Among 12 crystals of two elements, one with a density of 2.0 g/cm³, within 0.3 g/cm³, was sought. Candidates were calculated one after another with PBE in GPAW 26.7.0.

Known values of the mean atomic mass for the candidates were as follows.

```
candidate        mean atomic mass (u)
Si11C (Pmm2)                     26.7
NbW6 (I4/mmm)                   170.8
GeO2 (P6_3/mmc)                  34.9
InI (Cmcm)                      120.9
TiTa (P4/mmm)                   114.4
V3Ir (Pm-3n)                     86.3
Al2Ni (Immm)                     37.6
Au2S (Pn-3m)                    142.0
SiO2 (C222_1)                    20.0
NiRu (R-3m)                      79.9
LuS (rock salt)                 103.5
Nb3Ge (Pm-3n)                    87.8
```

The choice of candidates followed a trend seen in earlier results for crystals of two elements: where the mean atomic mass was higher, the density was mostly higher as well.

The first candidate was NbW6, with a calculated density of 17.3 g/cm³. Since the value exceeded the target, SiO2 was chosen for its lower mean atomic mass of 20.0 u. Its result was 2.1 g/cm³. It matched 2.0 g/cm³ within the tolerance, which identified it as the crystal looked for. The search took two runs.